Which of the crystals of space group C2/m has the wanted volume per atom

Our goal is a volume per atom of 25.4 Å³, within 0.6 Å³, among 13 crystals of space group C2/m. We run PBE+D3(BJ) in VASP 6.6.1 on one candidate at a time. Before starting, here is the mean atomic mass of every candidate, taken as known.

| candidate | mean atomic mass (u) |
|---|---|
| GaIn2Se3 | 89.38 |
| MgCdH4O4 | 20.47 |
| GaSbTe2Se | 105.13 |
| As2S3 | 49.20 |
| GaCuI2Br2 | 91.15 |
| HfPtSe2S2 | 99.27 |
| Y2GeI2 | 100.85 |
| WMoSe4 | 99.28 |
| AgSO3F | 34.49 |
| Sn2Se3S | 84.40 |
| InTe | 121.21 |
| NiPS3 | 37.17 |
| CaZnBr4 | 70.85 |

The choice is guided by what earlier results show for crystals of space group C2/m: where the mean atomic mass is higher, the volume per atom is mostly larger as well. Our first candidate, AgSO3F, gives a volume per atom of 14.7 Å³. That is too low, so we move to a crystal with a higher mean atomic mass: GaIn2Se3, at 89.38 u. It gives 25.0 Å³. This is the crystal we were looking for, so the search stops here.